Question: at what biaxial strain in the (0001) plane is the c-axis product of resistivity and mean free path of Ru (hcp) equal to 3.96 ×10⁻¹⁶ Ω m², within 0.01 ×10⁻¹⁶ Ω m²? Method: PBEsol calculations with the unnamed code. The choice is limited to 0, +1, +2 and +3 %, the only settings at which runs can be made.

Start with 0 %: the result is 3.80 ×10⁻¹⁶ Ω m².

The first result, taken at an end of the range, was too low. That leaves settings on one side only, so we go on with +2 %, which yields 3.90 ×10⁻¹⁶ Ω m².

From the last two runs, a linear estimate puts the target at about +3.2 %. At +3 %, the nearest available setting, the result is 3.96 ×10⁻¹⁶ Ω m².

This is within the tolerance, so the search stops here.